We look for the biaxial strain in the (001) plane that gives Na3ClO (Pm-3m) a density of 2.371 g/cm³, within 0.008 g/cm³, using LDA calculations in VASP. For this exercise, the available settings are limited to -2, -1, 0, +1 and +2 %.

At -1 %, the first run gives 2.408 g/cm³.
So far the result is too high, and it is known that stretching a crystal usually lowers its density. The search therefore continues with 0 % and obtains 2.370 g/cm³.
That is close enough to 2.371 g/cm³ to lie within the tolerance, so the search stops after two runs.
If one interpolates between the runs, 2.371 g/cm³ itself falls at about -0.03 %.